The question is which share of Sr replaced by Ca brings the lattice parameter a of SrO (rock salt) to 5.1578 Å, within 0.0200 Å. Each run uses r2SCAN+D4 in the unnamed code. Available settings for runs: 0, 25, 50, 75 and 100 %, and none in between.

Run one: 50 %, with 4.9853 Å. That is too low, and one run does not show which way to go. A second run at 0 % gives 5.1485 Å. The result lies within tolerance, and the search is complete after two runs.